Which of 11 crystals of space group I4/mmm that contain oxygen has a maximum atomic spin moment of 4.6 μB, within 0.1 μB? To answer this, the maximum atomic spin moment is calculated candidate by candidate at the PBEsol level using SIESTA 5.4.2.

The table below gives the density of states near the Fermi level of each candidate, taken from previous calculations.

| candidate | DOS within 0.2 eV of the Fermi level (states/eV per atom) |
|---|---|
| V2SeO2 | 0.3 |
| Ba2MnCu2Se2O2 | 0.3 |
| Mn3Cd2O5 | 0.2 |
| Ba2CoCu2Se2O2 | 0.5 |
| La2NiO4 | 0.5 |
| Mn3Hg2O5 | 0.3 |
| Cs2CuO2 | 0.7 |
| Ca2FeCl2O2 | 0.2 |
| Sr2VO4 | 0.3 |
| Sr2CrO4 | 0.4 |
| Mn3Zn2O5 | 0.3 |

Earlier results for crystals of space group I4/mmm that contain oxygen indicate that those with a higher density of states near the Fermi level mostly have a smaller maximum atomic spin moment, and this trend guides the choice of candidates.

1. We begin with Mn3Zn2O5, for which the maximum atomic spin moment is 4.3 μB.
2. As this falls short of the target, a crystal with a lower density of states near the Fermi level is chosen next: Mn3Cd2O5, with 0.2 states/eV per atom, which gives 4.6 μB.

As this matches the target within the tolerance, the crystal sought has been found and the search terminates.